The search asks which of 9 cadmium-doped crystals has a substitution energy of 1.48 eV, within 0.05 eV. The substitution energy is calculated with PET-OMat-S in UPET 0.3.1, one candidate at a time. The following table lists the candidates together with their change in volume per atom, which earlier calculations had already provided.

```
candidate,crystal structure,defect,change in volume (%)
GaAlSb2,R3m,"Cd-doped, cell of 28 atoms",1.1
AlFeCo2,Heusler,"Cd-doped, cell of 32 atoms",1.7
AlGa2In2Sb5,R3m,"Cd-doped, cell of 40 atoms",0.6
AlIn2As3,Imm2,"Cd-doped, cell of 30 atoms",1.4
Ba2NaLiH6,Fm-3m,"Cd-doped, cell of 40 atoms",0.1
Al2AsP,Cm,"Cd-doped, −3.6% biaxial strain in the (11-20) plane, cell of 36 atoms",0.8
Al2GaInP4,R3m,"Cd-doped, cell of 32 atoms",1.6
Hg3Te2S,P3m1,"Cd-doped, cell of 24 atoms",-0.1
ZnSiO3,R32,"Cd-doped, cell of 40 atoms",2.1
```

The choice of candidates followed a trend seen in earlier results for cadmium-doped crystals, where a larger change in volume per atom mostly comes with a higher substitution energy.

The first candidate is Cd-doped GaAlSb2, which gives 0.50 eV. Being below the target, this calls for a larger change in volume per atom. The next candidate is therefore Cd-doped ZnSiO3, whose change in volume per atom of 2.1 % leads to 1.51 eV. With this the search ended, since this crystal meets the target of 1.48 eV, after two runs in total.